Goal: a lattice parameter a of 2.94 Å for BN (P-6m2), within 0.03 Å, by tuning the share of B replaced by Al. Calculations: rVV10 in the unnamed code. My runs have to be done at one of 0, 16.7, 66.7, 83.3 and 100 %.

Run 1 at 16.7 %: 2.62 Å. That falls short of the target. I needed a second point to see the direction and took 0 %: 2.52 Å. The linear estimate from the last two runs is about 70 %. I used 66.7 %, the closest setting, and got 2.94 Å. That matches 2.94 Å within tolerance. Done.

Here are all the runs described above, in the order I made them.

\begin{tabular}{lr}
\hline
share replaced (\%) & a (Å) \\
\hline
16.7 & 2.62 \\
0 & 2.52 \\
66.7 & 2.94 \\
\hline
\end{tabular}